## Finding the biaxial strain in the (001) plane that gives In3AsP2 (Pmm2) a chosen minimum direct gap

Calculations with r2SCAN in VASP 6.6.1 are used to find the biaxial strain in the (001) plane at which In3AsP2 (Pmm2) has a minimum direct gap of 0.476 eV. A deviation of up to 0.010 eV is accepted. Only -2, -1, 0, +1 and +2 % are possible as settings for the runs.

At -1 %, the first value is 0.677 eV.

That is too high. One run does not show which way to go, so a second run is made at 0 %. It gives 0.664 eV.

That step went the right way, though not far enough. A run at +1 %, further in the same direction, gives 0.590 eV.

A straight line through the last two points crosses the target at about +2.5 %. Of the available settings, +2 % is nearest. It gives 0.475 eV.

This is within the tolerance, and the search ends after four runs.